Screening of crystals of four elements for a prescribed Young's modulus

Using UPET 0.3.1 and PET-OMat-S+D3(BJ), the Young's modulus is calculated for candidates from a set of 10 crystals of four elements, one at a time, until a value within 10.00 GPa of 79.61 GPa is found.

The mean nearest-neighbour distance of each candidate, known from earlier calculations, is listed below.

```
candidate     structure  mean nearest-neighbour distance (Å)
ScAl2InN4        P4/mmm                                2.140
Cs4Sn3PbBr12      Im-3m                                3.155
Mg3Zn3Te5S         P3m1                                2.606
YScInN3            Imm2                                2.292
Li2CdSnS4         I-42m                                2.405
LiMg6InO8        P4/mmm                                2.073
AlGa3In2N6           Cm                                1.967
Bi2Sb2Te3S3          Cm                                2.815
Zr2BrN2Cl           R3m                                2.361
AlGaInN3           C2/m                                2.105
```

The choice is guided by earlier results for crystals of four elements: in these, the Young's modulus is mostly lower where the mean nearest-neighbour distance is larger.

For Li2CdSnS4, the first crystal calculated, the Young's modulus comes out as 43.46 GPa.

Below target. Selecting a smaller mean nearest-neighbour distance: YScInN3, mean nearest-neighbour distance 2.292 Å, result 258.11 GPa.

From a linear estimate, the target corresponds to a mean nearest-neighbour distance near 2.386 Å. Zr2BrN2Cl, with 2.361 Å, is the nearest remaining choice and gives 58.72 GPa.

The search ends here without a candidate. According to the rule that guided it and the values computed so far, the wanted crystal would have a mean nearest-neighbour distance from 2.292 Å to 2.361 Å, and none of the candidates not yet computed lies in that interval. Of the crystals computed, Zr2BrN2Cl came closest, at 58.72 GPa.